**Which of the crystals that contain tungsten meets the mean nearest-neighbour distance requirement**

Which of 12 crystals that contain tungsten has a mean nearest-neighbour distance of 1.935 Å, within 0.030 Å? To answer this, the mean nearest-neighbour distance is calculated with r2SCAN in VASP 6.6.1 for one candidate after another.

Each candidate's mean atomic mass is already available and is shown in the table below.

| candidate | structure | mean atomic mass (u) |
|---|---|---|
| WSiN2 | P3m1 | 60 |
| TiTaW2Si4 | Pmm2 | 89 |
| W3Mo2 | Fmmm | 149 |
| Ti2VWO8 | Cmm2 | 38 |
| W2SiGe | Cmmm | 117 |
| WP | zinc blende | 107 |
| WMoN | P2/m | 98 |
| TiIrW2O8 | Cmm2 | 61 |
| AlInAg2W4O16 | P2 | 56 |
| NbAl9W2 | P-1 | 59 |
| Sr2FeWSe6 | Fm-3m | 89 |
| Ti3W2MoSi3 | I4mm | 77 |

In earlier results for crystals that contain tungsten, the mean atomic mass and the mean nearest-neighbour distance mostly rise together, so that a higher mean atomic mass tends to mean a larger mean nearest-neighbour distance. The candidates are picked with this in mind.

A first calculation for WSiN2 gives a mean nearest-neighbour distance of 1.817 Å.

That is too low. A candidate with a higher mean atomic mass is needed, so Ti3W2MoSi3 (77 u) comes next and gives 2.649 Å.

A linear estimate puts the target at a mean atomic mass of about 62 u. Of the remaining crystals, TiIrW2O8 comes closest with 61 u, and its calculation gives 1.951 Å.

This crystal meets the requirement, and the search ends here.